Among 15 crystals that contain europium, I want one whose mean nearest-neighbour distance is 2.377 Å, within 0.040 Å. I run PBEsol in VASP, one candidate after another. The mean atomic mass of each candidate is already known:

| candidate | mean atomic mass (u) |
|---|---|
| EuAl9NiPd (P-6m2) | 46.7 |
| KEuHfNbO6 (F-43m) | 55.8 |
| EuB6 (Pm-3m) | 31.0 |
| EuH2 (fluorite) | 51.3 |
| EuCd (R-3m) | 132.2 |
| Li2EuAg3 (Cmmm) | 81.6 |
| EuZrS2F2 (P4mm) | 57.6 |
| KEuAg5Pd5 (Cmm2) | 105.2 |
| LaEuTi2O6 (P4/mmm) | 48.3 |
| EuAg2Au3 (P6/mmm) | 159.8 |
| EuCl2 (fluorite) | 74.3 |
| SrEuTi2O6 (P4/mmm) | 43.1 |
| KEuHfWO6 (F-43m) | 64.9 |
| EuAl3Ru2 (P6/mmm) | 72.5 |
| Li2Eu (cubic Laves) | 55.3 |

Previous results for crystals that contain europium link mean atomic mass and mean nearest-neighbour distance. Those with a higher mean atomic mass mostly have a larger mean nearest-neighbour distance, and I choose on that basis. First candidate: Li2Eu. Result: 3.218 Å. Too high. Moving to a lower mean atomic mass, the next choice is EuB6 (31.0 u), which yields 1.852 Å. A linear estimate gives a mean atomic mass of about 40.3 u. Among the remaining candidates, SrEuTi2O6 is closest with 43.1 u. It gives 2.100 Å. That is below the target. Next is EuH2, with a higher mean atomic mass of 51.3 u. Result: 2.370 Å. That is the crystal sought. I needed four runs to find it.